At which biaxial strain in the (001) plane does the volume per atom of Zr2Hf3O10 (I4/mmm) reach 10.979 Å³? We allow a tolerance of 0.060 Å³ and find the answer with MACE-MPA-0 calculations in MACE 0.3.16. Only the following settings are open to us for calculations: -1.5, 0, +1.5 and +3 %. Any answer must come from one of these.

The search starts at 0 %, where the result is 11.105 Å³. Let us use what we know from physics. The current value is too high, and stretching a crystal usually gives it more volume. That points us toward −1.5 %, and the calculation gives 10.829 Å³. Here no available setting gives the target. The neighbouring settings −1.5 % and 0 % give results on either side of 10.979 Å³, yet both fall outside the tolerance. The nearest result comes from 0 %, which gives 11.105 Å³. If we draw a straight line between the two results, it meets the target at about −0.7 %.